Dependence of the volume per atom of SnO2 (rutile) on biaxial strain in the (001) plane

The aim is to find the biaxial strain in the (001) plane at which the volume per atom of SnO2 (rutile) reaches 12.70 Å³, within 0.05 Å³. Calculations with PW91 in SIESTA are used to answer this. Runs can be carried out at -3, -1.5, 0, +1.5 and +3 %, and at no other settings.

The first run, at 0 %, gives 12.98 Å³. As the result is too high and stretching a crystal usually gives it more volume, the search moves to -1.5 %. That run gives 12.73 Å³. That value is acceptable, and the search is complete.